## Finding the biaxial strain in its plane at which FeBr2 (single layer) reaches a given density of states near the Fermi level

Our task is to locate the biaxial strain in its plane that brings the density of states near the Fermi level of FeBr2 (single layer) to 1.051 states/eV per atom, within 0.009 states/eV per atom, by means of LDA calculations in SIESTA. Only the settings 0, +1, +2 and +3 % may be used for runs. Intermediate values are not accessible.

The first run, at 0 %, gives 0.863 states/eV per atom. The first run was placed at one end of the range of settings, and its result came out too low. Only settings on one side are left to try, so the search moves to +2 %, which gives 0.983 states/eV per atom.

A straight line through the last two runs reaches the target at about +3.1 %. The nearest available setting is +3 %, which gives 1.052 states/eV per atom. The result is within the tolerance, so the target of 1.051 states/eV per atom is met and no further runs are needed.

For reference, the table below lists every run described above, in the order in which it was made.

```
strain (%),DOS within 0.2 eV of the Fermi level (states/eV per atom)
0,0.863
2,0.983
3,1.052
```